# Picking a crystal from crystals that contain nitrogen to match a set density

I search 12 crystals that contain nitrogen for a density of 5.65 g/cm³, allowing 0.20 g/cm³. One candidate at a time, I compute the density with PBEsol in VASP 6.6.1. The table lists the mean atomic mass, which I already have for all candidates.

```
candidate   structure  mean atomic mass (u)
YAl3InN5         Imm2                  35.5
Y2Al3N5        I4/mmm                  32.9
Mn2Ni2N          Cmmm                  48.3
Sc2AlN3         I-4m2                  26.5
ZrHfN2            R3m                  74.4
TaInN2O          C2/m                  68.0
YScIn2N4        I-4m2                  52.4
YSc2InN4         R-3m                  43.7
Zr4Ta3N7         C2/m                  71.8
Ti3InN          Pm-3m                  54.5
AlIn6As5N2         Cm                  79.9
VMo2Si2N5         R3m                  36.9
```

Earlier results for crystals that contain nitrogen show that those with a higher mean atomic mass mostly have a higher density. I use this to choose the next candidate. First I calculate Mn2Ni2N: 7.86 g/cm³. To bring the value down I need a lower mean atomic mass, so I calculate Y2Al3N5 (32.9 u) and find 4.87 g/cm³. A straight line through the last two results puts the target at a mean atomic mass of about 36.9 u. Of the crystals left, VMo2Si2N5 comes nearest (36.9 u), and it gives 7.00 g/cm³. Linear estimate: a mean atomic mass of about 34.4 u. Among the remaining crystals YAl3InN5 is closest, with 35.5 u, and I find 5.65 g/cm³. This crystal meets the requirement, and the search ends.